**Selection of a crystal by longitudinal speed of sound from crystals of space group Pmn2_1 that contain sulfur**

To identify which of 11 crystals of space group Pmn2_1 that contain sulfur reaches a longitudinal speed of sound of 3.05 km/s, within 0.06 km/s, the candidates are calculated in turn with PET-OMAD-S in UPET.

For each candidate, the mean nearest-neighbour distance from earlier calculations is shown in the table.

```
candidate  mean nearest-neighbour distance (Å)
Cd2TeS                                  2.5931
LaLu2ScS6                               2.6127
GaAgHg2S4                               2.3761
Zn2GaAgS4                               2.3138
Cu2BiSbS4                               2.3327
IrSbS                                   2.4479
FeSeS                                   2.2408
ZnCu2PbS4                               2.3125
GaInTeS                                 2.5945
MgHg2S3                                 2.4873
CdAg2SnS4                               2.4514
```

It is known from earlier results for crystals of space group Pmn2_1 that contain sulfur that the longitudinal speed of sound is mostly lower when the mean nearest-neighbour distance is larger. The search is directed accordingly.

1. As the first candidate, Zn2GaAgS4 is calculated, and its longitudinal speed of sound comes out as 4.92 km/s.
2. The value lies above the target. The next candidate, GaInTeS, has a larger mean nearest-neighbour distance (2.5945 Å) and yields 3.07 km/s.

The crystal sought is thus found after two runs.